At what pressure does the maximum zone-centre phonon frequency without LO shift of AlRu (CsCl type) come to 348 cm⁻¹, within 3 cm⁻¹? Calculations with r2SCAN in VASP answer this. The available settings are limited to 0, 3, 6 and 12 GPa.

The first calculation is done at 0 GPa. It comes out at 325 cm⁻¹. The value from the first run, made at one end of the range of settings, is too low. The remaining candidates all lie on one side of it. Taking 6 GPa next, we get 341 cm⁻¹. The last step went the right way but not far enough, so we go on to 12 GPa. It gives 356 cm⁻¹. The search ends without a match. The target of 348 cm⁻¹ falls between the results of the neighbouring settings 6 GPa and 12 GPa, yet both miss it by more than the tolerance. Of the two, 6 GPa comes closest with 341 cm⁻¹. Drawing a straight line between them puts the target at about 8.8 GPa.